At which biaxial strain in the (001) plane does the density of Ta2O5 (C2/m) come to 7.931 g/cm³, within 0.007 g/cm³? This is determined here with optB88-vdW calculations carried out in CP2K. For this question, the available settings are -1.5, -1, -0.5 and 0 %. Runs at any setting in between cannot be made.

At 0 %, the first run gives a value of 7.838 g/cm³. Stretching a crystal usually lowers its density, as is known from physics. With the current value too low, this fixes the side on which the next setting lies, and −0.5 % was therefore run. Its result was 7.875 g/cm³.

The direction of the last step was right, but its size was not sufficient. At −1.5 %, further along, the calculation gives 7.950 g/cm³. Since the results at −1.5 % and −0.5 % bracket the target, a setting between them, −1 %, is tried next and gives 7.913 g/cm³. No available setting meets the target. The neighbouring settings −1.5 % and −1 % give results on either side of 7.931 g/cm³, but both lie outside the tolerance. Of the two, −1 % comes closer, with 7.913 g/cm³, and a linear interpolation between them places the target at about −1.24 %.

All runs described in this section appear in the following table, listed in the sequence in which they were made.

```
strain (%)	density (g/cm³)
0	7.838
-0.5	7.875
-1.5	7.950
-1	7.913
```